Locating a required lattice parameter a among crystals of space group Pm-3n

Target: a lattice parameter a of 5.02 Å ± 0.02 Å. Candidates: 11 crystals of space group Pm-3n. Method: PET-OMat-S, UPET, one candidate per run. Below is the known mean atomic mass of every candidate.

\begin{tabular}{lr}
\hline
candidate & mean atomic mass (u) \\
\hline
Nb3Sn & 99 \\
Ta3Sn & 165 \\
Ta3Si & 143 \\
V3Pt & 87 \\
Ti3Ir & 84 \\
Ta3Al & 142 \\
Ta3Au & 185 \\
Ti3Ag & 63 \\
V3Al & 45 \\
Nb3Rh & 95 \\
V3Sn & 68 \\
\hline
\end{tabular}

Earlier work on crystals of space group Pm-3n shows that a higher mean atomic mass is mostly found together with a larger lattice parameter a, and this is used to direct the search. The first candidate is Nb3Sn, and its lattice parameter a comes out at 5.33 Å. Too high. Moving to a lower mean atomic mass, the search takes V3Al, whose mean atomic mass is 45 u, and obtains 4.81 Å. The last two results, taken on a straight line, point to a mean atomic mass of about 67 u. The next candidate is therefore V3Sn (68 u), giving 4.96 Å. On a linear estimate the target corresponds to a mean atomic mass of about 77 u. Among those left, Ti3Ir lies closest with 84 u. Its result is 5.01 Å. That identifies the crystal in question, and the search stops here.